The question is which of 10 crystals that contain zinc has a band gap of 1.19 eV, within 0.09 eV. The band gap is calculated with LDA in Quantum ESPRESSO 7.5, one candidate at a time. Structural relaxation preceded these calculations and used PBE. Known values of mean atomic mass for the candidates are as follows.

```
candidate            structure  mean atomic mass (u)
Zn3SiO5                 P4/nmm                  33.8
ZnFeNi2                   Pmmm                  59.7
ScZn2Al2InO8                Pm                  33.7
MgZn3O4                     Pm                  35.6
ZnWO3                     R-3c                  59.4
LaZnSbSe                P4/nmm                 101.3
MgZnCdS3                  P3m1                  49.7
KZnF3         cubic perovskite                  32.3
ZnAg2SiSe4                  C2                  78.1
ZnIn6GeN8                 P3m1                  58.7
```

For crystals that contain zinc, earlier results link a higher mean atomic mass with a smaller band gap in most cases, which indicates where to look next.

KZnF3 comes first and gives 3.44 eV.

Since the result exceeds the target, the next choice is ZnAg2SiSe4, whose mean atomic mass of 78.1 u is higher. It yields 0.00 eV.

A straight line through the last two results puts the target at a mean atomic mass of about 62.3 u. Of the remaining candidates, ZnFeNi2 comes nearest with 59.7 u and gives 0.00 eV.

The next candidate, MgZn3O4, has a lower mean atomic mass of 35.6 u, chosen because the last result was too low. Its result is 1.20 eV.

This is the crystal sought, and the search ends.